Using VASP with PBEsol, the volume per atom is calculated for one of 11 crystals of space group R-3m after another, until one comes within 0.5 Å³ of 7.8 Å³.

To guide the choice, the mean atomic mass is known for all candidates:

| candidate | mean atomic mass (u) |
|---|---|
| Zr3Hf3N8 | 65.8 |
| KNaI2O8 | 37.0 |
| YScIn2N4 | 52.4 |
| InTlS2 | 95.8 |
| SrCaScReO6 | 45.5 |
| Cs2SnBr3Cl3 | 81.2 |
| SrMn4O8 | 33.5 |
| Nb2SiC | 56.5 |
| Zr7Co6 | 76.3 |
| Mg2Ni3N | 39.8 |
| CrB3 | 21.1 |

Among crystals of space group R-3m, a higher mean atomic mass has mostly gone with a larger volume per atom in earlier results. That is a useful guide for picking the next candidate. The first crystal calculated is InTlS2. Its volume per atom is 23.4 Å³. That is above the target. Next comes SrCaScReO6, with a lower mean atomic mass of 45.5 u, and it gives 12.6 Å³. A straight line through the last two results puts the target at a mean atomic mass of about 23.1 u. Of the candidates left, CrB3 comes nearest, at 21.1 u, and gives 7.8 Å³. This is the crystal that was being looked for, so the search ends here.